**Selecting among crystals of space group R-3m by elastic constant C12**

We look for a crystal with an elastic constant C12 of 199.04 GPa, within 5.00 GPa, among 16 crystals of space group R-3m. Candidates are calculated one at a time with MACE-MPA-0, using MACE. The table below lists the volume per atom of every candidate, taken from earlier calculations.

| candidate | volume per atom (Å³) |
|---|---|
| FeRuSi4 | 14.2 |
| In2AsP | 22.2 |
| Co2NiRuSi4 | 11.3 |
| In2Fe3Mo3 | 15.2 |
| Cs4VBiCl12 | 36.1 |
| CdPb6Se7 | 29.1 |
| Y4CdAgHg2 | 25.6 |
| Ta2Al3Cu | 15.0 |
| Cd4SnS5 | 21.6 |
| In2Ni3Cu3 | 13.7 |
| Hf3Ge3N8 | 11.9 |
| ZnPb6Se7 | 28.4 |
| Sc5In2N7 | 11.9 |
| LaTlS2 | 29.9 |
| Al2Cu3Ag3 | 14.9 |
| Ta6Co7 | 13.8 |

For crystals of space group R-3m, earlier results indicate that the elastic constant C12 is mostly lower where the volume per atom is larger. The choice of candidates follows this trend.

1. The search begins with Sc5In2N7. Its elastic constant C12 is 112.57 GPa.
2. The result is below the target. We therefore move to a crystal with a smaller volume per atom, namely Co2NiRuSi4 (11.3 Å³), which gives 197.87 GPa.

With this result, the search for a crystal near 199.04 GPa is complete.